The thickness of a film with (11-20) faces at which the minimum direct gap of GeSnTeSe (R3m) reaches 0.52 eV within 0.02 eV is sought. It is determined by PBE calculations with the unnamed code. Results can be obtained at 6.4, 10.6, 14.9 and 19.1 Å and at no intermediate or additional settings.

The calculation at 10.6 Å yields 0.70 eV. This is too high, and the direction is not yet known, so a second run is made at 14.9 Å. It gives 0.59 eV.

The direction was right, but the change was too small. At 19.1 Å, further on, 0.52 eV is obtained. Since the target is reached within the tolerance, the search is complete.